This entry records a search among 11 films with (010) faces that contain tin for one with a surface energy of 0.50 J/m², to within 0.04 J/m². Candidates are calculated one after another using PBEsol in GPAW. From previous calculations, the following values of the mean nearest-neighbour distance are known for the candidates.

| candidate | crystal structure | film | mean nearest-neighbour distance (Å) |
|---|---|---|---|
| SnPb2TeSe2(010) | Imm2 | 9.3 Å | 2.9367 |
| SnS(010) | Pnma | 6.0 Å | 2.4937 |
| Sn2Pb3S5(010) | C2/m | 5.8 Å | 2.6033 |
| InSn(010) | C2/m | 5.1 Å | 3.1765 |
| GeSnN2(010) | Ima2 | 11.5 Å | 1.9296 |
| Ge2Sn3Pb(010) | Imm2 | 13.4 Å | 2.7149 |
| GeSnTeSe(010) | Cm | 8.4 Å | 2.6969 |
| Ge3Sn2Te3S2(010) | Cm | 8.3 Å | 2.6655 |
| VGeSn(010) | Fdd2 | 11.2 Å | 2.5991 |
| Si2Ge2SnC(010) | Imm2 | 3.8 Å | 2.2763 |
| Ge2SnSe3(010) | Cm | 6.0 Å | 2.5284 |

Previous results for films with (010) faces that contain tin point to an opposing tendency, namely that a larger mean nearest-neighbour distance mostly accompanies a lower surface energy. This informs the choice.

The first calculation, for Sn2Pb3S5(010), yielded 0.13 J/m². The result falls short of the target. The next candidate is therefore Si2Ge2SnC(010), whose mean nearest-neighbour distance is smaller at 2.2763 Å. Its result was 0.80 J/m². The straight line through the two latest results met the target at a mean nearest-neighbour distance of about 2.4227 Å, and SnS(010), at 2.4937 Å, was the nearest candidate left. It gave 0.49 J/m². This identifies the crystal in question, and no further candidates were examined.